**Identification of a crystal with a given density among crystals of two elements**

For 14 crystals of two elements, the density is not yet known. The crystal that reaches 14.77 g/cm³, within 0.40 g/cm³, is located by calculating the candidates successively with rSCAN in VASP. The following table gives the mean atomic mass of every candidate, which is available beforehand:

```json
[
  {"candidate": "SiC3 (P-4m2)", "mean atomic mass (u)": 16.0},
  {"candidate": "Sc2O3 (P-3m1)", "mean atomic mass (u)": 27.6},
  {"candidate": "SnSe (CsCl type)", "mean atomic mass (u)": 98.8},
  {"candidate": "HfO2 (rutile)", "mean atomic mass (u)": 70.2},
  {"candidate": "HgS (zinc blende)", "mean atomic mass (u)": 116.3},
  {"candidate": "TiO2 (Pnma)", "mean atomic mass (u)": 26.6},
  {"candidate": "W4Mo3 (Fmm2)", "mean atomic mass (u)": 146.2},
  {"candidate": "InN (zinc blende)", "mean atomic mass (u)": 64.4},
  {"candidate": "Si2Ge (I4_1/amd)", "mean atomic mass (u)": 42.9},
  {"candidate": "MoN (WC type)", "mean atomic mass (u)": 55.0},
  {"candidate": "Fe2Sb (P4/nmm)", "mean atomic mass (u)": 77.8},
  {"candidate": "MgSe2 (P6_3/mmc)", "mean atomic mass (u)": 60.7},
  {"candidate": "TiW2 (I4/mmm)", "mean atomic mass (u)": 138.5},
  {"candidate": "TiNi (CsCl type)", "mean atomic mass (u)": 53.3}
]
```

The choice follows a trend seen in earlier results for crystals of two elements, in which a higher mean atomic mass mostly goes with a higher density.

1. The first calculation concerns HgS, and the result is 7.39 g/cm³.
2. Since the value is too low, W4Mo3 is calculated next, its mean atomic mass (146.2 u) being higher. The result is 15.32 g/cm³.
3. A straight line through the last two results places the target at a mean atomic mass of about 144.1 u. Of the remaining candidates, TiW2 comes nearest (138.5 u), and it gives 14.58 g/cm³.

Its value lies within the tolerance, and this crystal is accordingly the one that was sought. The search required three runs.